Among 11 films with (11-20) faces, I looked for one with an electron affinity of 4.14 eV, give or take 0.06 eV. Each candidate was calculated separately with RPBE in VASP. The atomic positions and cells were relaxed with PBEsol first, and the calculations here were run on those structures.

For each candidate, the band gap is already available from earlier calculations:

| candidate | crystal structure | film | band gap (eV) |
|---|---|---|---|
| AlGaAsN(11-20) | P3m1 | 7.1 Å | 0.618 |
| LiNbO3(11-20) | R3c | 10.3 Å | 3.132 |
| CdPbSe2(11-20) | R-3m | 8.3 Å | 1.133 |
| MgTiAu2Ge2(11-20) | R3m | 4.3 Å | 0.226 |
| AlCuO2(11-20) | P6_3/mmc | 7.1 Å | 1.577 |
| Pb5Te2Se2S(11-20) | R3m | 8.8 Å | 1.076 |
| Si3Ge(11-20) | R3m | 3.9 Å, H-capped | 2.184 |
| SiGeSn2(11-20) | R3m | 4.3 Å, H-capped | 1.798 |
| CdSnAs2(11-20) | R-3m | 4.0 Å | 1.214 |
| Ge3Sn(11-20) | R3m | 8.3 Å, H-capped | 0.841 |
| GaInTe2(11-20) | R-3m | 4.2 Å | 0.514 |

What helps here is that, in earlier results for films with (11-20) faces, a larger band gap has mostly come with a smaller electron affinity. So the band gap can guide which one to check.

First up: CdPbSe2(11-20), with an electron affinity of 3.58 eV.

Too low means going to a smaller band gap. For MgTiAu2Ge2(11-20) (band gap 0.226 eV) the result is 4.14 eV.

So the answer is MgTiAu2Ge2(11-20), with 4.14 eV (4.14 eV wanted), found after two runs.